# Biaxial strain in the (0001) plane required for a target maximum zone-centre phonon frequency without LO shift in TaB2 (P6/mmm)

For TaB2 (P6/mmm), the biaxial strain in the (0001) plane is varied until the maximum zone-centre phonon frequency without LO shift is within 4.00 cm⁻¹ of 866.67 cm⁻¹. The runs use LDA in SIESTA. The available settings are limited to -0.75, 0, +0.75 and +1.5 %.

Starting at 0 %, the result is 836.41 cm⁻¹.

The value is too low. A single run gives no direction, so a second run follows at −0.75 %, giving 864.92 cm⁻¹.

With this result the target of 866.67 cm⁻¹ is met within the tolerance, after two runs in total.